**Matching a wanted formation energy among crystals that contain arsenic**

Which of 10 crystals that contain arsenic has a formation energy of −1.44 eV/atom, within 0.04 eV/atom? We calculate the formation energy for one candidate at a time, with PBE+U in VASP.

For guidance, the table gives the mean atomic mass of every candidate, already known.

\begin{tabular}{lrr}
\hline
candidate & structure & mean atomic mass (u) \\
\hline
EuYIr2As4 & Immm & 116 \\
Fe2NiAs2O8 & P2\_1/c & 34 \\
Ba2Eu2As2O & Cmce & 106 \\
CoPbAsO5 & C2/m & 53 \\
Mn3NiAs2O9 & C2 & 34 \\
Gd3Pd20As6 & Fm-3m & 105 \\
Gd5Ni9As4P3 & P-6 & 81 \\
GdPd3As2 & C2/m & 104 \\
Co3As4O14 & P-1 & 33 \\
Gd2Cu4Au2As5 & I4/mmm & 103 \\
\hline
\end{tabular}

In earlier results for crystals that contain arsenic, the formation energy is mostly higher where the mean atomic mass is higher. This is used to pick candidates. EuYIr2As4 comes first and gives −0.71 eV/atom. Since the value is too high, we pick Gd5Ni9As4P3, whose mean atomic mass is lower at 81 u. The result is −0.84 eV/atom. Above target. The next candidate, Fe2NiAs2O8, has a lower mean atomic mass of 34 u and gives −1.66 eV/atom. A straight line through the last two results meets the target at a mean atomic mass of about 47 u, so we calculate CoPbAsO5, the nearest remaining at 53 u, and get −1.44 eV/atom. The target of −1.44 eV/atom is met, and the search ends with this crystal.